### Screening crystals that contain zirconium by Fermi velocity

Among 13 crystals that contain zirconium I want to find one with a Fermi velocity of 4.72 ×10⁵ m/s, within 0.20 ×10⁵ m/s. The Fermi velocity is computed with PBEsol in FLEUR for one candidate after another. These values rest on structures that had already been relaxed, using r2SCAN rather than the present method. Each candidate comes with a known mean atomic mass, given in this table.

| candidate | mean atomic mass (u) |
|---|---|
| Zr3Sn (I4/mmm) | 98 |
| ZrMoCN (R3m) | 53 |
| ZrMoN2 (P-6m2) | 54 |
| ZrNbCN (R3m) | 53 |
| BaZrN2 (R-3m) | 64 |
| ZrN (rock salt) | 53 |
| ZrC (rock salt) | 52 |
| ZrNbIr2 (Amm2) | 142 |
| MgZr (R-3m) | 58 |
| ZrS (rock salt) | 62 |
| ZrAl (P4/mmm) | 59 |
| ZrCu (CsCl type) | 77 |
| ZrNbFe2 (Amm2) | 74 |

Within crystals that contain zirconium, earlier results point to a trend: the mean atomic mass and the Fermi velocity mostly move in opposite directions. I choose the next candidate with this in mind. My first choice is Zr3Sn, with a result of 3.15 ×10⁵ m/s. That is too low, so I turn to a crystal with a lower mean atomic mass: ZrCu, at 77 u. It gives 2.92 ×10⁵ m/s. Contrary to what the rule of thumb suggests, ZrCu is further from the target than before. The mean atomic mass alone does not settle the matter, so I go on. Since the value lies below the target, I choose a crystal with a lower mean atomic mass. This is ZrAl (59 u), which gives 4.83 ×10⁵ m/s. This is near enough to 4.72 ×10⁵ m/s, and I take this crystal as the one sought.